This section searches 10 crystals of space group Pm that contain tin for a maximum zone-centre phonon frequency without LO shift of 448 cm⁻¹ within 30 cm⁻¹, calculating one candidate at a time with PET-MAD-S 1.6 in UPET. Values of the bulk modulus are available for every candidate from prior calculations. They are given in the table.

| candidate | bulk modulus (GPa) |
|---|---|
| Cu2AgAu3Sn2 | 93 |
| Cu2Ag3AuSn2 | 92 |
| Ge5SnTe6 | 28 |
| Si6Ge3Sn7 | 56 |
| Si7Sn9 | 54 |
| Si3Ge2SnC2 | 110 |
| Ge5SnN8 | 156 |
| Si4GeSnN8 | 210 |
| CuAg5Sn2 | 83 |
| Cu2Ag3PdSn2 | 93 |

For crystals of space group Pm that contain tin, previous calculations indicate that the maximum zone-centre phonon frequency without LO shift is mostly higher where the bulk modulus is higher. The candidates are selected on this basis.

The search begins with Si3Ge2SnC2. Its maximum zone-centre phonon frequency without LO shift is 814 cm⁻¹.

The result exceeds the target. The next candidate is therefore Si7Sn9, whose bulk modulus is lower at 54 GPa. Its result is 438 cm⁻¹.

With this result the search among the crystals is complete, after two runs.